A target density among crystals that contain silver

The goal is a density of 4.6 g/cm³, with a tolerance of 0.2 g/cm³, among 12 crystals that contain silver. We work through them one by one with PBE calculations in VASP. What we already know for every candidate is the mean atomic mass, listed here.

| candidate | structure | mean atomic mass (u) |
|---|---|---|
| AlAgRhRu | F-43m | 84.71 |
| TiAgS2 | R3m | 54.96 |
| InAg | WC type | 111.34 |
| Ag3NO4 | P-43n | 50.20 |
| CuAg2Sn | P3m1 | 99.50 |
| Li2AgBi | Cmcm | 82.68 |
| Cu3AgPt | Cm | 98.72 |
| KAg3Se2 | C2/m | 86.77 |
| KAgH2O2 | Pm | 30.16 |
| CaIn10Ag | P6/mmm | 108.01 |
| Sc2AgAu | Heusler | 98.69 |
| LiAgF2 | P4/mmm | 38.20 |

Among crystals that contain silver, a higher mean atomic mass has mostly gone with a higher density in earlier results, so we can use the mean atomic mass as a guide. We start with Sc2AgAu, and its density comes out at 8.2 g/cm³. Since that's too high, we look for a lower mean atomic mass. For TiAgS2 the mean atomic mass is 54.96 u, and the result is 5.1 g/cm³. Using a straight line through the two latest results, we'd want a mean atomic mass of about 47.91 u. Among those left, Ag3NO4 is nearest at 50.20 u, and its result is 6.4 g/cm³. The rule of thumb doesn't hold for Ag3NO4: the result got further from the target, so other things matter besides the mean atomic mass. We're over the target, so the next candidate should have a lower mean atomic mass. KAgH2O2 has 30.16 u, and it comes out at 3.5 g/cm³. A straight line through the last two results puts the target at a mean atomic mass of about 37.76 u. Of the crystals left, LiAgF2 comes nearest with 38.20 u, and it gives 4.6 g/cm³. So this crystal is the match, and the search ends after five runs.